Target Young's modulus among crystals that contain niobium

The question is which of 12 crystals that contain niobium reaches a Young's modulus of 107 GPa, within 10 GPa. I compute the candidates one by one with PET-OMAD-S in UPET 0.3.1. From earlier calculations, I already have the formation energy for every candidate:

```
candidate       structure  formation energy (eV/atom)
Zr3Nb2Al3        P6_3/mcm                     -0.3488
Ti2TaNbMo2Si12         C2                     -0.6180
Ta5NbC3N3            Amm2                     -0.7955
TaNb2Al2W3             C2                     -0.1013
Hf2TiNbN4             R3m                     -1.7418
ZrHfTi2Nb2N6         P3m1                     -1.6863
NbAgSi2            P4/nmm                     -0.3138
TaNb3Bi4             Pmm2                      0.2892
NbV2WGe8             Pmmm                     -0.2014
TaNbSe3                Pm                     -0.8547
NbWSi4               C2/m                     -0.5102
Ta2Nb3P5             Amm2                     -1.0660
```

Earlier results for crystals that contain niobium show that those with a higher formation energy mostly have a lower Young's modulus. I used this to choose among the candidates.

Zr3Nb2Al3 comes first, and its Young's modulus is 118 GPa.

To bring the value down, I pick NbAgSi2, with a higher formation energy (-0.3138 eV/atom), and get 175 GPa.

The result for NbAgSi2 moved away from the target, against the rule of thumb, so the formation energy is not all that counts. I continue the search. To bring the value down, I pick TaNb3Bi4, with a higher formation energy (0.2892 eV/atom), and get 113 GPa.

So this crystal is the one I was looking for, found after three runs.